### Finding the share of In replaced by Ga that gives In2CdO4 (spinel) a target formation energy

The aim is to find the share of In replaced by Ga at which In2CdO4 (spinel) has a formation energy of -1.56 eV/atom (tolerance 0.01 eV/atom). Calculations were run with PBE in the unnamed code. The available settings are limited to 0, 25, 50, 75 and 100 %.

A first calculation at 50 % returns -1.51 eV/atom. As the result exceeds the target and one run cannot indicate the way to go, a further calculation is done at 0 %, with a result of -1.43 eV/atom. On a straight-line estimate the target falls at about 81 %, so the next run is at the nearest setting, 75 %. It gives -1.56 eV/atom. That lies close enough to -1.56 eV/atom, and the search stops after three runs.